Which of 8 crystals of space group P-3m1 that contain antimony has a transverse speed of sound of 2.087 km/s, within 0.100 km/s? To answer this, the candidates are calculated one at a time with SevenNet-l3i5 in SevenNet 0.13.0.

The following table collects known values. It lists the volume per atom of each candidate, as found in earlier calculations.

```
candidate,volume per atom (Å³)
SrCa2Sb2,36.50
Na3Ta2SbO9,12.52
HfCrSb2,22.26
Ag3Bi2SbSe6,24.98
Ag3Bi2SbS6,22.28
Ag3Bi2SbTe6,29.60
ZrCrSb2,22.71
Na3TaSb2O9,12.46
```

Among crystals of space group P-3m1 that contain antimony, the volume per atom and the transverse speed of sound mostly move in opposite directions. So a larger volume per atom points to a lower transverse speed of sound. This guides the next choice.

The first calculation is for Ag3Bi2SbTe6. Its transverse speed of sound is 1.493 km/s. Since this is too low, ZrCrSb2 is chosen next. Its volume per atom, 22.71 Å³, is smaller. It gives 2.017 km/s. So this crystal meets the target of 2.087 km/s. The search stops.